At which strain along [1-100] under uniaxial stress does the minimum direct gap of Ga3InS4 (P3m1) reach 2.31 eV, within 0.03 eV? Calculations with GLLB-SC in GPAW 26.7.0 answer this. The calculations start from structures that had been relaxed beforehand with PBE+D3(BJ). Only the settings -3, -1.5, 0, +1.5 and +3 % are available for runs.

The result of the first run, at +1.5 %, is 2.00 eV.

This is too low. With only one run, the direction is not yet known, so a second run is made at 0 %. It gives 2.16 eV.

Following a straight line through the last two runs, the target lies near -1.4 %. The next run uses -1.5 %, the nearest setting, and gives 2.32 eV.

Since this falls within the tolerance, the search is complete after three runs.